# Matching a target change in volume per atom within nitrogen-doped crystals that contain germanium

Problem: from 9 nitrogen-doped crystals that contain germanium, find a crystal with a change in volume per atom of -3.333 % (tolerance 0.200 %). The change in volume per atom is computed with PBEsol in Quantum ESPRESSO for one candidate at a time. The table below gives the distance to the site's neighbours of every candidate, taken from earlier calculations.

| candidate | crystal structure | defect | mean distance to neighbours (Å) |
|---|---|---|---|
| Si2GeC | P-4m2 | N-doped, cell of 32 atoms | 1.9932 |
| MgZnGeO4 | Imma | N-doped, cell of 28 atoms | 1.9707 |
| TiSi2GeO8 | Immm | N-doped, cell of 36 atoms | 1.8811 |
| GeO2 | P4_2/mnm | N-doped, cell of 24 atoms | 1.9180 |
| Si3GeO8 | P-4 | N-doped, cell of 24 atoms | 1.7093 |
| Si3GeC2 | C222_1 | N-doped, cell of 24 atoms | 1.9378 |
| Si3Ge2Sn2C3 | P3m1 | N-doped, cell of 30 atoms | 1.8185 |
| In2Ge2O7 | C2/m | N-doped, cell of 33 atoms | 1.8231 |
| Si5Ge | P2/m | N-doped, cell of 24 atoms | 2.0475 |

For nitrogen-doped crystals that contain germanium, earlier results suggest that a larger distance to the site's neighbours usually comes with a smaller change in volume per atom, so the choice follows that trend.

We start with N-doped MgZnGeO4, which gives 0.338 %. This is too high, so a crystal with a larger distance to the site's neighbours is taken next: N-doped Si5Ge, with 2.0475 Å. It gives -5.331 %. Joining the last two results by a straight line gives a distance to the site's neighbours of about 2.0204 Å for the target. Among those left, N-doped Si2GeC is closest, at 1.9932 Å, and it gives 0.161 %. After three runs, the search stops. The guiding rule, applied to the results so far, calls for a distance to the site's neighbours between 1.9932 Å and 2.0475 Å, and no candidate that remains untried has a distance to the site's neighbours in that interval. The nearest value was found for N-doped Si5Ge: -5.331 %.